Finding the pressure that gives HgCdSe2 (P3m1) a chosen maximum zone-centre phonon frequency without LO shift

We want to find the pressure at which HgCdSe2 (P3m1) has a maximum zone-centre phonon frequency without LO shift of 182.22 cm⁻¹, give or take 1.00 cm⁻¹. To find it, we run PBE calculations in GPAW. The available settings are limited to 0, 1, 2, 3 and 4 GPa.

We start at 0 GPa and get 169.58 cm⁻¹.

The first run already used a setting at one end of the range, and its result came out too low. That leaves only the settings on one side, so the next run uses 1 GPa, which gives 175.98 cm⁻¹.

Drawing a straight line through the last two results, we expect the target near 2.0 GPa. We take the closest available setting, 2 GPa, and get 181.94 cm⁻¹.

This lies within the tolerance around the target of 182.22 cm⁻¹, and the search stops after three runs.